The task is to pick out, from 14 crystals of three elements, one that has a formation energy of -1.8452 eV/atom within 0.0700 eV/atom. We calculate the formation energy for a single candidate at a time with LDA, run in SIESTA.

We can draw on earlier calculations here, since they give the mean nearest-neighbour distance of every candidate. The table that follows summarizes them.

| candidate | structure | mean nearest-neighbour distance (Å) |
|---|---|---|
| Co2RhRu | P3m1 | 2.447 |
| SiGe3O8 | P3m1 | 1.672 |
| MgGeO2 | Cm | 1.977 |
| LiGe2N3 | Cmc2_1 | 1.864 |
| Ga4AsN3 | Cm | 2.015 |
| GaBP2 | P-4m2 | 2.098 |
| Pt3Te2Se4 | P3m1 | 2.578 |
| CdSn2As2 | R-3m | 2.777 |
| In2SeS | C2/m | 2.600 |
| AgAuO2 | R-3m | 2.066 |
| PtWSe4 | P2/m | 2.527 |
| Pt8Si3Ge | Pm | 2.377 |
| TiMo3Te8 | P-6m2 | 2.726 |
| TiW2Se6 | R-3 | 2.526 |

A helpful pattern comes from earlier results for crystals of three elements: when the mean nearest-neighbour distance is larger, the formation energy is mostly higher too. We use this to decide where to look. For Pt3Te2Se4, the first candidate, the result is -0.3132 eV/atom. To bring the value down toward the target, we pick a crystal with a smaller mean nearest-neighbour distance, namely SiGe3O8 with 1.672 Å. It yields -1.8464 eV/atom. This crystal therefore meets the target of -1.8452 eV/atom within the tolerance, and the search stops after two runs.